# Matching a required mean nearest-neighbour distance within a set of crystals that contain molybdenum

Among 14 crystals that contain molybdenum, a crystal with a mean nearest-neighbour distance of 2.7130 Å (tolerance 0.0300 Å) was sought. Each candidate was calculated in turn with PBEsol in VASP. Known values of the mean atomic mass for the candidates are tabulated below.

| candidate | structure | mean atomic mass (u) |
|---|---|---|
| ZrHfMo4 | F-43m | 108.92 |
| Ti2MoCN2 | Imm2 | 38.62 |
| BaMoP2O8 | P-3m1 | 35.27 |
| TiMoGe | R3m | 72.15 |
| CrMo3 | Fm-3m | 84.96 |
| TiMoC2 | P-6m2 | 41.96 |
| TaMo3 | P2/m | 117.20 |
| NbMo5N6 | C2/m | 54.72 |
| Nb2Co7WMo3 | R3m | 82.31 |
| Co7W3Mo3 | R3m | 96.30 |
| WMo3 | Immm | 117.92 |
| ZrTiWMoO8 | Pm | 45.57 |
| Ti3MoN2 | Imm2 | 44.59 |
| Hf2WMo3N6 | P3m1 | 76.06 |

The candidates were ordered using a trend found in earlier results for crystals that contain molybdenum: those with a higher mean atomic mass mostly had a larger mean nearest-neighbour distance.

Run one was done for Co7W3Mo3 and gave 2.4614 Å. Too low. The next candidate, WMo3, had a higher mean atomic mass (117.92 u) and gave 2.7140 Å. This crystal satisfied the criterion, and the search was closed.